# Which strain along [010] under uniaxial stress gives Mg2GeSe2O2 (Cm) the right volume per atom

The question here is at which strain along [010] under uniaxial stress the volume per atom of Mg2GeSe2O2 (Cm) reaches 19.721 Å³, within 0.040 Å³. We'll answer it with PBEsol calculations in VASP 6.6.1. The runs are limited to -4.5, -3, -1.5 and 0 %, with nothing in between.

First try: 0 %, which gives 19.973 Å³. The value so far is too high, and we know that stretching a crystal usually gives it more volume. That points us to -1.5 %, which gives 19.743 Å³. That lands inside the tolerance around the target of 19.721 Å³, so we stop.